## MnCuO2 (P-1): determination of the biaxial strain in the (001) plane required for a specified strain normal to the plane

At what biaxial strain in the (001) plane does MnCuO2 (P-1) have a strain normal to the plane of 0.63 %, within 0.10 %? This is determined by calculation, using PBEsol in VASP. The settings that can be calculated are -2, -1, +1 and +2 %. Values in between cannot be run.

At −2 % the result is 1.16 %. The result stands too high, and a crystal that is stretched in a plane usually gets thinner across it. On that basis −1 % is chosen next and gives 0.57 %. That lies within tolerance, and no further runs are needed. Interpolation between the runs suggests that 0.63 % exactly corresponds to about −1.10 %.